Target: volume per atom of GaBP2 (P-4m2) equal to 14.733 Å³ (tolerance 0.100 Å³). Varied: pressure. Method: PET-OMat-S, UPET. The data set contains runs at 0, 5, 10, 15 and 20 GPa and at no other settings.

Starting value: 14.228 Å³ at 15 GPa. The current value is too low. Since pressure lowers the volume per atom, the next setting is 10 GPa, which gives 14.696 Å³. That lies within the tolerance, so no further runs are made.